To find where the change in volume per atom of GeSe2 (I-42d) equals -22.73 % within 0.70 %, we vary the pressure and calculate each setting with HSE06 in the unnamed code. We compute this quantity only at 2, 4, 6 and 8 GPa.

At 2 GPa, the calculation yields -9.27 %. The search starts at one end of the range, where the value turns out too high. The remaining settings all lie on one side, and the run with 6 GPa returns -19.37 %. Drawing a straight line through the two latest results places the target at about 7.3 GPa. At the nearest setting, 8 GPa, we find -22.29 %. This run satisfies the tolerance and completes the search.